**Setting the volume per atom of GaIn3Te2Se2 (P3m1) by adjusting the biaxial strain in the (0001) plane**

I ask at which biaxial strain in the (0001) plane the volume per atom of GaIn3Te2Se2 (P3m1) reaches 30.27 Å³, within 0.06 Å³, and answer this with LDA calculations in CP2K 2026.2. I could only run calculations at 0, +0.8, +1.6 and +2.4 %, so the answer is restricted to these settings.

I start at 0 % and obtain 30.13 Å³. At this point my result was too low. It is known that stretching a crystal usually gives it more volume, so the next setting I chose was +0.8 %, and it yielded 30.44 Å³. I could not find a setting that reaches 30.27 Å³ within the tolerance. The neighbouring settings 0 % and +0.8 % bracket the target, yet both miss it. I report 0 % as the closest, at 30.13 Å³, and a straight line between the two results crosses the target at roughly +0.36 %.